**W2Si3Ge (Amm2): finding the biaxial strain in the (001) plane that gives the wanted mean nearest-neighbour distance**

This entry records a search over biaxial strain in the (001) plane for W2Si3Ge (Amm2). The target is a mean nearest-neighbour distance of 2.6045 Å, within 0.0008 Å, and each run is an r2SCAN calculation in GPAW 26.7.0. The available runs cover 0, +0.8, +1.6 and +2.4 % and nothing in between.

My first calculation is at 0 %. It gives 2.6067 Å. My first run used a setting at one end of the available range, and the value came out too high. That left only the settings on one side. I ran +0.8 % next, and it gave 2.6025 Å. This search has no successful setting. Between the neighbouring settings 0 % and +0.8 % the result passes the target of 2.6045 Å, but neither run lands within the tolerance. I record +0.8 %, at 2.6025 Å, as the closest. A straight line between the two results crosses the target at about +0.42 %.